Among 16 crystals of space group R3m, one with a minimum optical phonon frequency of 96 cm⁻¹ (within 3 cm⁻¹) is sought. Candidates are calculated one after the other with PET-OMat-S in UPET.

From earlier calculations, bulk modulus is available for every candidate and is given in the table below.

| candidate | bulk modulus (GPa) |
|---|---|
| NaSbSeS | 37.9 |
| BaHfCCl | 67.2 |
| MgZn2Cd2S5 | 57.9 |
| ZrTi4V2N7 | 272.5 |
| Fe2CoNi2 | 164.3 |
| Al4In3As4P3 | 62.9 |
| CoNiRu2Si8 | 156.2 |
| Li2MnCo3O8 | 113.8 |
| CoNi2Cu | 187.4 |
| Ni3Sn2PCl | 68.8 |
| Mn2CoAuSb2 | 95.5 |
| Y2Sc4AlN7 | 183.1 |
| Si6SnC7 | 186.2 |
| Al2CoCu2 | 120.4 |
| Li4CuAgAs2 | 58.6 |
| Ta2GaC | 190.9 |

For crystals of space group R3m, earlier results show that a higher bulk modulus mostly goes with a higher minimum optical phonon frequency. This was used to guide the choice.

Mn2CoAuSb2 was calculated first and gives 67 cm⁻¹. This is too low, so a crystal with a higher bulk modulus is taken next: CoNiRu2Si8, with a bulk modulus of 156.2 GPa. It gives 64 cm⁻¹. With CoNiRu2Si8, the value moved away from the target, which the rule of thumb did not predict. Bulk modulus therefore does not account for everything, and more candidates are tried. As the result is below the target, CoNi2Cu was chosen next for its higher bulk modulus (187.4 GPa). This gives 94 cm⁻¹. The search therefore stops here, since this is the crystal that was sought.